The aim is to find, among 10 crystals of four elements, a crystal whose band gap is 2.015 eV to within 0.100 eV. Candidates were calculated one after another using rSCAN in VASP. All calculations start from structures relaxed with PBE.

The following table gives the previously known mean atomic mass for every candidate.

```json
[
  {"candidate": "CaGa2Si2O8 (P-3c1)", "mean atomic mass (u)": 28},
  {"candidate": "Y4PClO4 (P2/m)", "mean atomic mass (u)": 49},
  {"candidate": "HfTi2VO8 (Cmm2)", "mean atomic mass (u)": 38},
  {"candidate": "YScInN3 (Cmmm)", "mean atomic mass (u)": 48},
  {"candidate": "HgPbBiAs (R3m)", "mean atomic mass (u)": 173},
  {"candidate": "SrZrAl2O6 (P4/mmm)", "mean atomic mass (u)": 33},
  {"candidate": "NbSn2SbO6 (P4/mmm)", "mean atomic mass (u)": 55},
  {"candidate": "Ba2TiSnO6 (Fm-3m)", "mean atomic mass (u)": 54},
  {"candidate": "Na5SrCaP3 (I-4m2)", "mean atomic mass (u)": 34},
  {"candidate": "CuAuPtSn (F-43m)", "mean atomic mass (u)": 144}
]
```

Among crystals of four elements, a higher mean atomic mass has in earlier results mostly gone together with a smaller band gap, and the search makes use of this.

The value obtained for YScInN3, the starting candidate, is 0.850 eV. To raise the result, a candidate with a lower mean atomic mass is needed. CaGa2Si2O8, at 28 u, gives 4.403 eV. Linear estimate from the last two results: a mean atomic mass of about 41 u. The closest remaining candidate is HfTi2VO8, at 38 u. It gives 0.448 eV. Linear estimate from the last two points: target at a mean atomic mass of about 34 u. Closest remaining candidate: Na5SrCaP3, at 34 u. Result: 1.078 eV. The next candidate is SrZrAl2O6, selected for its lower mean atomic mass of 33 u, since the previous value was too low. Its result is 2.064 eV. The result falls within the tolerance, so this crystal is the one that was looked for, and the search ends after five runs.